At what share of Sr replaced by Ag does Sr (fcc) have a density of 10.67 g/cm³, within 0.40 g/cm³? This is determined by calculation, using PET-OMAD-S in UPET 0.3.1. Calculations can only be run at the following settings: 0, 25, 50, 75 and 100 %.

We began at 0 %, which gives 2.80 g/cm³. Because the first setting was at the edge of the range and its value was too low, the remaining settings all lie in one direction. 50 % follows and returns 5.72 g/cm³.

Still short of the target, though moving towards it. At 100 %, further on, the result is 10.79 g/cm³. That lies within tolerance, and no further runs are needed. An interpolation between the results places an exact 10.67 g/cm³ at about 98.8 %.